**Screening crystals of three elements for a given minimum direct gap**

To find which of 12 crystals of three elements has a minimum direct gap of 1.5 eV within 0.1 eV, I calculated the candidates one by one with PW91 in GPAW. The crystal structures had been relaxed with PBE before these calculations.

For all candidates, the mean atomic mass is known beforehand. The values are listed below.

```json
[
  {"candidate": "CsSnF3", "structure": "cubic perovskite", "mean atomic mass (u)": 61.7},
  {"candidate": "CsHgF3", "structure": "cubic perovskite", "mean atomic mass (u)": 78.1},
  {"candidate": "Mg2TeS", "structure": "Cm", "mean atomic mass (u)": 52.1},
  {"candidate": "ScCuS2", "structure": "P3m1", "mean atomic mass (u)": 43.2},
  {"candidate": "Cu4SeS", "structure": "Amm2", "mean atomic mass (u)": 60.9},
  {"candidate": "Hf5GeN8", "structure": "Pm", "mean atomic mass (u)": 76.9},
  {"candidate": "TiSiO4", "structure": "F-43m", "mean atomic mass (u)": 23.3},
  {"candidate": "SnSiO4", "structure": "R-3m", "mean atomic mass (u)": 35.1},
  {"candidate": "Zn3SeS2", "structure": "P3m1", "mean atomic mass (u)": 56.5},
  {"candidate": "GaAlSb2", "structure": "R3m", "mean atomic mass (u)": 85.1},
  {"candidate": "AlCuSe2", "structure": "I-42d", "mean atomic mass (u)": 62.1},
  {"candidate": "Si5SnC6", "structure": "P3m1", "mean atomic mass (u)": 27.6}
]
```

I picked the next candidate using a trend seen in earlier results for crystals of three elements, where those with a higher mean atomic mass mostly have a smaller minimum direct gap.

The minimum direct gap of Cu4SeS, the first candidate, is 0.4 eV.

To raise the result, I turned to ScCuS2, which has a lower mean atomic mass of 43.2 u. Its result is 1.5 eV.

The search therefore ends here, with this crystal as the one sought.